We looked for a volume per atom of 12.4 Å³, within 0.8 Å³, among 9 crystals of space group P-3m1 that contain arsenic. One candidate at a time was calculated with PBE in the unnamed code. The candidates and their known mean atomic mass are listed below.

| candidate | mean atomic mass (u) |
|---|---|
| Al2As3 | 56 |
| As3S2 | 58 |
| Cd2As3 | 90 |
| Ga3As2N | 62 |
| Ba3As2 | 112 |
| As | 75 |
| B2As3 | 49 |
| As2I3 | 106 |
| B3As2 | 36 |

In earlier results for crystals of space group P-3m1 that contain arsenic, crystals whose mean atomic mass is higher mostly have a larger volume per atom. We rely on this trend when selecting candidates.

Cd2As3 was calculated first and gave a volume per atom of 23.0 Å³. Since the value was above the target, we chose a crystal with a lower mean atomic mass. The choice was Ga3As2N, at 62 u, which gave 16.2 Å³. Drawing a straight line through the last two results gives a mean atomic mass of about 46 u for the target. We chose B2As3, at 49 u, and obtained 15.6 Å³. With the result above the target, we turned to B3As2, whose mean atomic mass of 36 u is lower. It yielded 11.9 Å³. It is therefore the crystal that was looked for. The search required four runs.